At which biaxial strain in the (0001) plane does the mean nearest-neighbour distance of Ga5Sb3As2 (R3m) reach 2.5341 Å, within 0.0010 Å? Calculations with r2SCAN in VASP answer this. Only the values -0.75, 0, +0.75 and +1.5 % can be sampled in the calculations.

At -0.75 %, the first run gives 2.5265 Å. The value is too low at this point. We moved to +0.75 %, since stretching a crystal usually moves its atoms apart. The new value is 2.5427 Å. From a straight line through the last two points, the target lies at about -0.05 %. The run at 0 % gives 2.5345 Å. The result is within the tolerance, so the search stops. In total we made three runs.